Which of 10 crystals that contain zinc has a band gap of 0.898 eV, within 0.040 eV? Candidates are calculated one at a time with PBE+D3(BJ) in GPAW.

The following formation energies come from earlier calculations on the candidates.

<table>
<tr><th>candidate</th><th>structure</th><th>formation energy (eV/atom)</th></tr>
<tr><td>ZnSe2</td><td>Pa-3</td><td>-0.3488</td></tr>
<tr><td>ZnCdAsI</td><td>R3m</td><td>-0.2489</td></tr>
<tr><td>ZnBeO2</td><td>P3m1</td><td>-1.9212</td></tr>
<tr><td>ZnSn7O8</td><td>Cm</td><td>-1.2995</td></tr>
<tr><td>Zn3In2O6</td><td>P3m1</td><td>-1.4469</td></tr>
<tr><td>ZnSnO2</td><td>P2_1/m</td><td>-1.2252</td></tr>
<tr><td>Zn4P2IBr</td><td>P3m1</td><td>-0.3752</td></tr>
<tr><td>Zn2HgTe3</td><td>P6_3mc</td><td>-0.2650</td></tr>
<tr><td>TiZnSb2</td><td>R3m</td><td>0.0230</td></tr>
<tr><td>ZnSnTe2</td><td>P-6m2</td><td>-0.0885</td></tr>
</table>

Within crystals that contain zinc, candidates with a higher formation energy have mostly shown a smaller band gap in earlier results, which directs the selection. Run 1: Zn4P2IBr, giving 0.147 eV. Next, with a lower formation energy: ZnSnO2 (-1.2252 eV/atom), giving 0.875 eV. With this crystal the target 0.898 eV is met, and the search ends after two runs.